This section describes a search for the strain along [0001] under uniaxial stress that brings the maximum atomic spin moment of Co2NiRhP2 (P-62m) to 0.505 μB, within a tolerance of 0.009 μB. All runs used PBE in VASP 6.6.1. Only the settings -1, 0, +1 and +2 % are accessible in these calculations.

A first run at 0 % gives 0.431 μB. Because the value is too low and one run gives no direction, we made a second run at +2 %. This yields 0.548 μB. A straight line through the last two runs reaches the target at about +1.3 %. The nearest available setting is +1 %, which gives 0.499 μB. That result lies within the tolerance, so the search stops after three runs.